The transverse speed of sound of crystals of space group P2_1: a search for a wanted value

We now ask which of 10 crystals of space group P2_1 has a transverse speed of sound of 5.039 km/s, within 0.090 km/s. The transverse speed of sound is calculated with PET-OMat-S in UPET, one candidate at a time.

Each candidate comes with a known mean atomic mass, listed here.

```
candidate  mean atomic mass (u)
CoPdSi2                    55.4
NiRuGe2                    76.3
Ir2SiGe                   121.3
GaFe2P                     53.1
Pt2Bi3P                   174.7
Mg2SiGeN4                  25.7
AgBiP2Se6                  85.3
Co2SbAsS2                  63.1
LiAgSe                     64.6
Ru2SiGe                    75.7
```

The choice is guided by what earlier results show for crystals of space group P2_1. Within this group, a higher mean atomic mass mostly comes with a lower transverse speed of sound. The first candidate is LiAgSe, and its transverse speed of sound comes out as 1.181 km/s. We are below the target, and a crystal with a lower mean atomic mass comes next: Mg2SiGeN4, at 25.7 u. Its result is 5.068 km/s. This is close enough to the target, so we have found the crystal in question.